Locating a prescribed band gap among crystals that contain phosphorus

We seek, among 12 crystals that contain phosphorus, one whose band gap is 1.42 eV within 0.05 eV, calculating the band gap of one candidate at a time with PBE0 in PySCF. Structural relaxation was done separately, with PBE.

Candidates and their known mean atomic mass:

```
candidate,structure,mean atomic mass (u)
BaCu2PI,I4mm,84.5
Ga2SbP,P-4m2,73.0
InB3P4,P-43m,33.9
Ga4PN3,P-43m,44.0
In3SbP2,I-4m2,88.0
Ga4As3P,I-42m,66.8
GaB3P4,P-43m,28.3
Al4SbAs2P,Amm2,51.3
BaCd2P2,P-3m1,84.8
Al3SbAsP,P3m1,51.4
AlB3P4,P-43m,22.9
Ga3SbAsP,P3m1,72.8
```

Trend for crystals that contain phosphorus from earlier results: higher mean atomic mass, mostly smaller band gap. The candidates are chosen accordingly.

First candidate: In3SbP2, with a band gap of 0.90 eV. Below the target, so the choice moves to a lower mean atomic mass. Ga3SbAsP (72.8 u) gives 0.00 eV. With Ga3SbAsP, the result moved away from the target. The rule of thumb fails here, so mean atomic mass is not the only factor. The search continues. Since the last result is too low, the next candidate has a lower mean atomic mass: AlB3P4, at 22.9 u, giving 2.59 eV. A straight line through the last two results puts the target at a mean atomic mass of about 45.4 u. Nearest among those left: Ga4PN3 (44.0 u), which gives 1.30 eV. Too low, so a crystal with a lower mean atomic mass is next: InB3P4, with mean atomic mass 33.9 u. It gives 1.42 eV. InB3P4 meets the target with 1.42 eV, after five runs.